Reaching a chosen static permittivity in La2O3 (Ia-3) by adjusting the biaxial strain in the (111) plane

This work finds, by PBEsol calculations with the unnamed code, the biaxial strain in the (111) plane for which the static permittivity of La2O3 (Ia-3) equals 18.3 to within 0.1. We considered exclusively the values 0, +0.8, +1.6 and +2.4 %.

We start at +2.4 % and obtain 18.9.

Starting from the outermost setting produced a result that was too high. This leaves one side of the range, and +1.6 % is tried next, giving 18.3. The result agrees with the target of 18.3 within the tolerance, and the search is complete.